This search covers 12 crystals that contain germanium. The target is a transverse speed of sound of 3.21 km/s, with a tolerance of 0.05 km/s, and I calculate the candidates singly with PBE in VASP. For each candidate, the volume per atom from earlier calculations is listed below.

| candidate | structure | volume per atom (Å³) |
|---|---|---|
| GeS2O6 | P2_1/c | 13.7 |
| Li8SiGeO8 | Amm2 | 9.5 |
| Mg8SiGe3 | Pm-3m | 21.8 |
| GeSn3O8 | Cmmm | 11.9 |
| Mg4SiGeO8 | C2/m | 10.3 |
| Zr2GeSnO8 | I-42m | 11.3 |
| MgGeN2 | P3m1 | 12.3 |
| AlRu4Ge3 | Im-3m | 13.8 |
| ZrGeO4 | Pmmm | 11.6 |
| SiGe3 | P-4m2 | 22.8 |
| Sr2HfGeO6 | Fm-3m | 12.7 |
| SiGe2SnO8 | P2 | 9.8 |

Among crystals that contain germanium, earlier results show that a larger volume per atom mostly goes with a lower transverse speed of sound. I let this guide which candidate to try.

Starting with AlRu4Ge3, I get 2.83 km/s for the transverse speed of sound. The value is below the target. I therefore chose Zr2GeSnO8, with its smaller volume per atom of 11.3 Å³, and got 3.18 km/s. I therefore ended the search here, since this is the crystal I set out to find.